Finding the share of Cr replaced by Al that gives ZnCr2S4 (spinel) a target formation energy

Calculations with PET-OMat-S in UPET are used to find out at which share of Cr replaced by Al the formation energy of ZnCr2S4 (spinel) equals -1.025 eV/atom, to within 0.010 eV/atom. No run can be made at settings other than 0, 25, 50, 75 and 100 %.

A first run is made at 75 %. It gives -0.964 eV/atom.

The value is too high. Since one run alone does not tell which direction lowers it, a second run follows at 100 %, giving -1.025 eV/atom. The search is complete after two runs, because this value is within the tolerance.